## Search among crystals that contain tungsten for a target formation energy

The formation energy of 12 crystals that contain tungsten is calculated one candidate at a time, with PET-OMAD-S in UPET 0.3.1, until one reaches −0.2198 eV/atom within 0.0300 eV/atom. For all candidates the mean atomic mass is known and listed below.

```
candidate,mean atomic mass (u)
ZrWN2 (R-3m),75.77
VWSi2Ge2 (P4/mmm),72.70
WPb3S6 (Fm-3m),99.78
HfWC2 (Fd-3m),96.59
PtW3 (Pm-3n),186.65
Zr2V2ReW (C2/m),109.06
TaWCN (Cm),97.70
TaW2Mo (Cmm2),161.15
NbWSiC (R3m),79.21
Ti3WSi5Ge3 (P2),57.15
WMoN2 (P-3m1),76.95
WSnTe4 (Imma),135.49
```

Within crystals that contain tungsten, earlier results show mean atomic mass and formation energy mostly rising together, a higher mean atomic mass with a higher formation energy. This guides the search. First candidate: Ti3WSi5Ge3. Its formation energy comes out as −0.5090 eV/atom. The value lies below the target, so HfWC2 is chosen for its higher mean atomic mass, 96.59 u. It yields −0.5073 eV/atom. The value falls short of the target, so the next candidate has a higher mean atomic mass. WSnTe4, at 135.49 u, gives 0.0253 eV/atom. Drawing a straight line through the two most recent results points to a mean atomic mass of roughly 117.59 u. Among the candidates left, Zr2V2ReW lies closest, at 109.06 u, and its calculation returned −0.2054 eV/atom. This meets the target within the tolerance, so the search ends here with this crystal.